Which of 11 crystals with the rock-salt structure reaches a refractive index of 1.42, within 0.03? To answer this, the refractive index is computed with PBE in the unnamed code for one candidate at a time.

For each candidate, the minimum direct gap is known from previous calculations. The values are as follows.

| candidate | minimum direct gap (eV) |
|---|---|
| SrSe | 2.82 |
| KF | 5.96 |
| KCl | 5.05 |
| CaTe | 2.63 |
| RbBr | 4.19 |
| RbCl | 4.83 |
| RbF | 5.55 |
| AgCl | 2.90 |
| CsCl | 4.85 |
| RbI | 3.78 |
| LiBr | 4.92 |

Since, among crystals with the rock-salt structure, the refractive index has mostly been lower where the minimum direct gap is larger, the workflow takes this into account when choosing the next candidate.

The first calculation, for CsCl, yields 1.54.

This is too high, so the next candidate should have a larger minimum direct gap. The choice is LiBr, whose minimum direct gap is 4.92 eV, and it gives 1.85.

The result for LiBr moved away from the target, against the rule of thumb, which shows that minimum direct gap is not all that matters. The search continues. With the last result too high, KF is chosen next for its larger minimum direct gap of 5.96 eV. Its calculation gives 1.40.

This crystal satisfies the target within the tolerance, which ends the search after three runs.